We search 14 films that contain silicon for one whose work function equals 3.60 eV within 0.05 eV. Each candidate requires a calculation with LDA, carried out in GPAW 26.7.0.

The following table gives the mean nearest-neighbour distance of the candidates, as obtained in earlier calculations.

```
candidate        crystal structure                    film  mean nearest-neighbour distance (Å)
TiTaSi2Ge2(110)               F222                   4.2 Å                                2.505
WMoSi4(100)                   C2/m                   7.8 Å                                2.514
ZrTiSi2(010)                Pmc2_1                   5.1 Å                                2.489
BaSi2(11-20)                P6/mmm                   4.1 Å                                2.668
SrCaSi2(100)                     –  9 Å, Ca at the surface                                2.746
W3Si4Ge2(100)                 C2/m                  17.8 Å                                2.537
HfTaSi4(100)                  Pmma                   5.4 Å                                2.492
CaHfSi2(010)                  Amm2                   8.0 Å                                2.592
TiVSi4(010)                   Amm2                   5.1 Å                                2.449
VSi2(001)                        –  10 Å, V at the surface                                2.430
NbSi2(001)                  I4/mmm                   4.1 Å                                2.470
NiPdSiGe(010)               Pmn2_1                  11.1 Å                                2.336
TiSiGe(010)                   Fdd2                   6.4 Å                                2.569
Si4GeC(010)                   Imm2                   7.3 Å                                2.126
```

Earlier results for films that contain silicon show that those with a larger mean nearest-neighbour distance mostly have a smaller work function. This guides the choice of the next candidate. The first candidate is TiSiGe(010), and its work function comes out as 4.19 eV. Since the value lies above the target, SrCaSi2(100) follows, with its larger mean nearest-neighbour distance of 2.746 Å. It yields 3.60 eV. Since this is within the tolerance, this crystal is the one that was looked for.